At which pressure does the lattice parameter c of TiSnS4 (I-4m2) reach 11.229 Å, within 0.040 Å? Runs with PBE in GPAW 26.7.0 answer this. The choice is limited to 0, 1.5, 3 and 4.5 GPa, since calculations are possible at these settings and at no others.

The search begins at 0 GPa, with a result of 12.089 Å. It is known that pressure usually shortens the lattice parameters. Because the current value is too high, the next run used 1.5 GPa and obtained 11.891 Å. The last step went the right way but not far enough, so 3 GPa comes next. It gives 11.633 Å. The last two runs, joined by a straight line, point to about 5.3 GPa. At 4.5 GPa, the nearest available setting, the result is 11.251 Å. Since the result is within the tolerance, the search ends.